A screen of crystals that contain hafnium for a chosen elastic constant C12

We screened 13 crystals that contain hafnium for an elastic constant C12 of 142.39 GPa, within 4.00 GPa, by calculating one candidate at a time with PET-OMat-S in UPET.

The following table lists the candidates together with their mean nearest-neighbour distance, taken from earlier calculations.

```
candidate                mean nearest-neighbour distance (Å)
Hf3Co3SiGe2 (P-62m)                                   2.5235
Hf4TiSi2GeO16 (P-4m2)                                 1.7811
HfSiN2 (P4/mmm)                                       2.2383
HfNbCrN3 (P3m1)                                       2.1307
Zr4HfC2N3 (R-3m)                                      2.2952
HfTi3CrN5 (I4mm)                                      2.0842
MgHf2IN3 (P4/mmm)                                     2.2928
HfSi5C6 (P3m1)                                        1.9206
HfTiGe (R3m)                                          2.5651
HfCo4Ge6 (I-42m)                                      2.3636
HfNbGe2 (R-3m)                                        2.6609
YHf3Mn3Ge6 (P6mm)                                     2.6140
Zr4Hf2Ni3Pt3Ge6 (P-4m2)                               2.6000
```

Among crystals that contain hafnium, a larger mean nearest-neighbour distance had mostly gone with a lower elastic constant C12 in earlier results, and this was used to select the next candidate.

First, 185.63 GPa was obtained for HfNbCrN3.

Since the value exceeded the target, the next candidate was chosen with a larger mean nearest-neighbour distance. The calculation for HfCo4Ge6 (2.3636 Å) yielded 78.48 GPa.

The last two results, joined by a straight line, pointed to a mean nearest-neighbour distance of about 2.2247 Å. Among those left, HfSiN2 was closest at 2.2383 Å, and it gave 135.39 GPa.

The interval from 2.1307 Å to 2.2383 Å in mean nearest-neighbour distance was indicated by the results and the search rule as the location of the wanted crystal. No untried candidate lay within it, so the search was closed. The closest computed value was that of HfSiN2, 135.39 GPa.